Using PBEsol in VASP 6.6.1, calculate the maximum atomic spin moment of 8 films with (111) faces that contain palladium one by one until one comes to 3.0 μB within 0.1 μB. Earlier calculations already give the mean nearest-neighbour distance of every candidate. Listed below.

| candidate | crystal structure | film | mean nearest-neighbour distance (Å) |
|---|---|---|---|
| Fe3Au3Pd2(111) | – | 9 Å, Fe at the surface | 2.561 |
| FePd3(111) | Cu3Au type | 6.6 Å | 2.646 |
| Ni2Pd3(111) | – | 11 Å, Ni at the surface | 2.572 |
| Fe3Pd(111) | Cu3Au type | 4.2 Å | 2.440 |
| GdPd3(111) | Cu3Au type | 9.4 Å | 2.819 |
| Co3Pd2(111) | – | 10 Å, Pd at the surface | 2.437 |
| CoPd(111) | – | 8 Å, Pd at the surface | 2.417 |
| Co2Pd3(111) | – | 11 Å, Co at the surface | 2.567 |

Guide for the search: among films with (111) faces that contain palladium, the mean nearest-neighbour distance and the maximum atomic spin moment have mostly risen together in earlier results, a larger mean nearest-neighbour distance going with a larger maximum atomic spin moment.

Run 1: Fe3Pd(111), with a maximum atomic spin moment of 2.7 μB.

Since the last result is too low, tried Fe3Au3Pd2(111) (a larger mean nearest-neighbour distance, 2.561 Å) and got 3.0 μB.

Match found: this is the crystal that was looked for. Search closed.